Adjusting pressure to reach a target Fermi velocity for LaSe (rock salt)

Using PBE in GPAW, I search for the pressure that gives LaSe (rock salt) a Fermi velocity of 6.64 ×10⁵ m/s, with a tolerance of 0.03 ×10⁵ m/s. Only the following settings can be used for a run: 0, 1.5, 3 and 6 GPa.

Starting at 6 GPa, I get 7.03 ×10⁵ m/s. Because the first run, at the end of the range, gave a value that was too high, I could only move in one direction. I chose 1.5 GPa and obtained 6.62 ×10⁵ m/s. That is within the tolerance, so the search stops here.